For BiSb3S6 (single layer), the biaxial strain in its plane giving a band gap of 0.54 eV within 0.01 eV is located with LDA calculations in VASP. Runs are restricted to -0.8, 0, +0.8 and +1.6 %, and no other settings can be used.

A first run is made at 0 %, giving 0.60 eV. Too high. A second run at -0.8 % is needed to establish the direction and gives 0.68 eV.

A linear estimate from the last two runs puts the target near +0.60 %. At +0.8 %, the closest setting available, 0.54 eV is obtained. This result lies within the tolerance of the target value, so no further runs were made.